The aim is to find, among 8 crystals that contain gallium, one with a Debye temperature of 508 K ± 10 K. Candidates are calculated one by one with SevenNet-l3i5 in SevenNet 0.13.0.

Earlier calculations provide the mean nearest-neighbour distance for all candidates. They are listed here.

| candidate | structure | mean nearest-neighbour distance (Å) |
|---|---|---|
| Ga4CO4 | Cmc2_1 | 1.90 |
| AlGaCu | half-Heusler | 2.51 |
| Y2Sc2GaN5 | R3m | 2.30 |
| Mg2Ga3InO8 | R-3m | 2.03 |
| Y6GaInN8 | C2/m | 2.38 |
| Al2Ga2AsP3 | Fmm2 | 2.39 |
| AlGa3Sb3P | P3m1 | 2.56 |
| AlGa3Au2 | Pn-3m | 2.67 |

Earlier data on crystals that contain gallium show a trend. A larger mean nearest-neighbour distance mostly comes with a lower Debye temperature.

1. We start with Y2Sc2GaN5, which gives 587 K.
2. Too high. Next is Al2Ga2AsP3, whose mean nearest-neighbour distance is larger at 2.39 Å. The result is 392 K.
3. From a straight line through the last two points, the target lies near a mean nearest-neighbour distance of 2.34 Å. We take Y6GaInN8, at 2.38 Å, and get 494 K.

The search ends without a match. Based on the results so far and the search rule, the wanted crystal should have a mean nearest-neighbour distance between 2.30 Å and 2.38 Å. No untried candidate falls in that range. The closest result was for Y6GaInN8, at 494 K.